The question here is which of 12 crystals of three elements has a volume per atom of 23.1 Å³, within 0.4 Å³. The volume per atom is calculated with GFN1-xTB in tblite, one candidate at a time. The following table gives the known mean atomic mass for every candidate.

| candidate | mean atomic mass (u) |
|---|---|
| AlGa7As8 (Cm) | 69.7 |
| GaInP2 (P-4m2) | 61.6 |
| NbW3S8 (Imm2) | 75.1 |
| AlInAs2 (P3m1) | 72.9 |
| Zr2CuSe4 (spinel) | 80.3 |
| TiSi6C7 (R3m) | 21.5 |
| Al4As3P (Cm) | 45.5 |
| W4SeS7 (Pm) | 86.6 |
| In7As6P (R3) | 91.7 |
| ZnPb6Se7 (R-3m) | 133.0 |
| Ag3AuCl4 (P-43m) | 82.8 |
| AlGa2As3 (P3m1) | 65.2 |

Since earlier results for crystals of three elements show that a higher mean atomic mass mostly goes with a larger volume per atom, this trend serves as a guide in the search.

The search opens with AlInAs2, whose volume per atom is 24.2 Å³. This is too high, so we turn to a crystal with a lower mean atomic mass: AlGa2As3, with 65.2 u. It gives 23.2 Å³. The result agrees with 23.1 Å³ within the tolerance, so this is the crystal that was sought.